Among 9 crystals that contain bismuth, we seek one whose elastic constant C11 is 58 GPa, within 10 GPa. Calculations with LDA in the unnamed plane-wave code check the candidates one at a time.

Past calculations have worked out the formation energy for each of these crystals. The table below collects them.

```
candidate  structure  formation energy (eV/atom)
In4Bi3Sb       P-43m                      0.0188
BiPS4            I-4                     -0.3184
Sr2TiBiO6     P4/mmm                     -2.6900
LiBiSO        P4/nmm                     -1.3141
CaBiAsO6        P312                     -1.8472
LuAl2BiO6     P4/mmm                     -2.9297
LaAl2BiO6     P4/mmm                     -3.0523
ScAl2BiO6     P4/mmm                     -2.8102
BaBiAsO6        P312                     -1.8422
```

For crystals that contain bismuth, earlier results point one way. When the formation energy is higher, the elastic constant C11 is mostly lower. That helps decide which candidate to try.

First up is Sr2TiBiO6, with an elastic constant C11 of 269 GPa.

To bring the value down, we need a higher formation energy. LiBiSO has -1.3141 eV/atom and gives 159 GPa.

Fitting a straight line to the last two results gives a formation energy of about -0.0508 eV/atom. So In4Bi3Sb is next, at 0.0188 eV/atom. Its result is 55 GPa.

The answer is In4Bi3Sb. Its result, 55 GPa, meets the target after three runs.